This search goes through 10 crystals of space group R-3m, one at a time, until one shows a Sommerfeld coefficient of 22.0 mJ/(K²·mol of atoms) within 0.9 mJ/(K²·mol of atoms). Method: PBEsol+DMFT in w2dynamics. The crystal structures had been relaxed with PBEsol before these calculations. The calculations assume a paramagnet at 600 K.

Each candidate and its quasiparticle mass enhancement, computed earlier:

```json
[
  {"candidate": "VSiO2", "mass enhancement": 1.8},
  {"candidate": "CoNi", "mass enhancement": 2.2},
  {"candidate": "Al2Co5", "mass enhancement": 3.3},
  {"candidate": "MnCo", "mass enhancement": 1.9},
  {"candidate": "Ti2AlN", "mass enhancement": 1.2},
  {"candidate": "Co5Cu3", "mass enhancement": 2.6},
  {"candidate": "Al2Mo5", "mass enhancement": 1.1},
  {"candidate": "AlGaFe3", "mass enhancement": 3.0},
  {"candidate": "CoAg", "mass enhancement": 5.7},
  {"candidate": "Ni", "mass enhancement": 2.2}
]
```

Among crystals of space group R-3m, a larger quasiparticle mass enhancement has mostly gone with a larger Sommerfeld coefficient in earlier results, so that guides which candidate to try.

1. The first candidate is CoNi. Its Sommerfeld coefficient comes out as 15.7 mJ/(K²·mol of atoms).
2. To raise the result, the next crystal has a larger quasiparticle mass enhancement: AlGaFe3, at 3.0. Its calculation gives 11.6 mJ/(K²·mol of atoms).
3. AlGaFe3 breaks the rule of thumb: its result lies further from the target. The quasiparticle mass enhancement does not settle everything, and the search continues. To raise the result, the next crystal has a larger quasiparticle mass enhancement: Al2Co5, at 3.3. Its calculation gives 21.7 mJ/(K²·mol of atoms).

That matches the target of 22.0 mJ/(K²·mol of atoms) within the tolerance. Search done after three runs.